At which pressure does the minimum direct gap of SiGe3O8 (Immm) reach 2.506 eV, within 0.010 eV? To answer this, calculations with PBE in GPAW are run at several settings. The structures used here were not relaxed with the same method but had been relaxed beforehand with PBEsol. The settings available for the runs are limited to 0, 1.5, 3, 4.5 and 6 GPa.

Starting at 0 GPa, we obtain 2.285 eV. An extreme setting was used for the first run, and the value it produced is too low. This leaves settings on one side only, and the natural next step is 3 GPa. That run gives 2.436 eV.

The linear estimate based on the two most recent runs is about 4.4 GPa. Since 4.5 GPa is the nearest setting available, we calculate there and find 2.510 eV. After three runs, the setting 4.5 GPa gives 2.510 eV, which satisfies the target of 2.506 eV.